Which of these 10 crystals that contain ruthenium comes to a bulk modulus of 319.5 GPa, within 2.0 GPa? Each is calculated in turn with PBEsol using VASP. Earlier calculations give the formation energy of each candidate:

| candidate | formation energy (eV/atom) |
|---|---|
| RuWSi (half-Heusler) | −0.1702 |
| TaRuSb (half-Heusler) | −0.3628 |
| AgRu3 (P4/mmm) | 0.3624 |
| GaRu2P (P2_1) | −0.4626 |
| AlCoRu (I4mm) | −0.2621 |
| NiRu5 (P-6m2) | 0.0491 |
| LaRu2Si2 (I4/mmm) | −0.8955 |
| Al4RuOs3 (Im-3m) | −0.4397 |
| TiRu2 (Cmmm) | −0.2565 |
| Al3NiRhRu (P4mm) | −0.8282 |

Earlier results for crystals that contain ruthenium show that those with a higher formation energy mostly have a higher bulk modulus. This guides the choice among the candidates. Starting with TaRuSb, we obtain a bulk modulus of 194.6 GPa. The result is below the target. We turn to NiRu5, whose formation energy is higher at 0.0491 eV/atom, and obtain 320.9 GPa. Its value matches the target of 319.5 GPa within the tolerance, so this is the crystal the search looked for.